The task is to find, among 11 crystals of space group Imm2 that contain nitrogen, one whose maximum zone-centre phonon frequency without LO shift is 527 cm⁻¹ to within 8 cm⁻¹. Each candidate is calculated separately with MACE-MPA-0 in MACE. The table below lists the mean nearest-neighbour distance of every candidate, taken from earlier calculations.

```
candidate   mean nearest-neighbour distance (Å)
ZrHfTiN3                                  2.206
Hf3MoN2                                   2.160
Zr3Si3N8                                  1.813
Hf3Sn3N8                                  2.114
YScBN3                                    1.932
YAlGaN3                                   2.099
Zr3MoN2                                   2.178
TiMo3CN                                   2.075
LuAlGaN3                                  2.085
Hf2Ti2AlN5                                2.131
Ti3MoN2                                   2.048
```

In crystals of space group Imm2 that contain nitrogen, as earlier results show, the maximum zone-centre phonon frequency without LO shift is mostly lower where the mean nearest-neighbour distance is larger. This points to which candidate to take.

For the first candidate, TiMo3CN, the calculation gives 576 cm⁻¹. The value exceeds the target, which points to a crystal with a larger mean nearest-neighbour distance. Hf3MoN2 has 2.160 Å, and its calculation gives 527 cm⁻¹. This is the crystal we were looking for, so the search ends here.